The following runs, performed with PBE in VASP 6.6.1, seek the pressure that brings the Fermi velocity of CoNiTe2 (P-3m1) to 3.49 ×10⁵ m/s, with a tolerance of 0.02 ×10⁵ m/s. Calculations are available only at the following settings: 0, 5, 10 and 20 GPa.

The first run, at 20 GPa, gives 3.80 ×10⁵ m/s. At the extreme setting used first, the value was too high. This leaves only the settings on one side to be tried. The run at 5 GPa gives 3.50 ×10⁵ m/s. This lies within the tolerance around the target of 3.49 ×10⁵ m/s, and the search ends after two runs.